The search covers 13 crystals that contain carbon. Target: an effective hole mass of 0.405 mₑ, within 0.090 mₑ. Each candidate is calculated in turn, with PBE in VASP 6.6.1. Known values of the band gap, from earlier calculations, are as follows:

| candidate | structure | band gap (eV) |
|---|---|---|
| SiCO4 | I-4 | 6.9 |
| CaBe2CS | P3m1 | 1.2 |
| GeSnC6 | P-42m | 0.8 |
| ZrSi3C4 | P3m1 | 0.7 |
| Si3SnC4 | P-43m | 1.8 |
| Ti3CO8 | P3m1 | 2.7 |
| HfTiSi8C10 | Cm | 1.0 |
| SnH5CI3N2 | Amm2 | 0.9 |
| Si3GeC2S2O2 | P1 | 2.3 |
| SiCO4 | P2_1 | 5.8 |
| SiSnC2 | P-4m2 | 1.1 |
| ZnCO3 | R-3c | 3.6 |
| SrCN2 | R-3m | 3.2 |

Earlier results for crystals that contain carbon show a trend. Those with a larger band gap mostly have a larger effective hole mass. This guides the choice.

The search starts with CaBe2CS. The result is 0.500 mₑ. The result exceeds the target. So the search moves to a smaller band gap, picking SiSnC2 (1.1 eV). The result is 0.364 mₑ. This is the crystal sought. The search ends.